This part of the report searches for the pressure that gives AgCl (rock salt) a lattice parameter a of 5.4397 Å, within 0.0090 Å, based on calculations with GFN1-xTB in tblite 0.8.0. Only the settings 0, 2, 4, 6 and 8 GPa were available for the runs.

I started with a run at 0 GPa, which gives 5.5800 Å. Physics gives a clear hint here: pressure usually shortens the lattice parameters. With the value too high, the next setting to try was 4 GPa, and it produced 5.4792 Å. From a linear estimate based on the last two runs, the target should be reached at about 5.6 GPa. Running at the nearest available setting, 6 GPa, gives 5.4381 Å. Since this result lies within the tolerance, the search was complete after three runs.

To give a complete picture, the runs are set out below in the same order in which they were made.

```
pressure (GPa)	a (Å)
0	5.5800
4	5.4792
6	5.4381
```